**Tuning the volume per atom of Al3AsPN (P3m1) through the strain along [0001] under uniaxial stress**

At what strain along [0001] under uniaxial stress does the volume per atom of Al3AsPN (P3m1) come to 17.77 Å³, within a tolerance of 0.01 Å³? This is settled by calculations at the PBE+D3 level in GPAW. Calculations are, however, available only at -1.5, -0.75, 0, +0.75 and +1.5 %, so the answer must be drawn from these settings alone.

A first calculation at 0 % produces 17.71 Å³. It is known that stretching a crystal usually gives it more volume. As the result obtained so far is too low, the search moves accordingly to +0.75 %, where the value is 17.77 Å³. With the target met to within the tolerance, nothing further is required.